This section seeks the share of Si replaced by Sn that brings the lattice parameter c of Si5GeN8 (Pm) to 8.590 Å within 0.040 Å, using a series of PET-OMat-S calculations in UPET. The set of settings at which calculations were possible is limited to 0, 20, 60, 80 and 100 %.

The first calculation, at 60 %, gives 8.463 Å.

Being too low, the first value calls for a second run, since the appropriate direction cannot be inferred from one result. At 80 %, the value is 8.565 Å.

Since this agrees with the target of 8.590 Å to within the tolerance, the search concludes after two runs.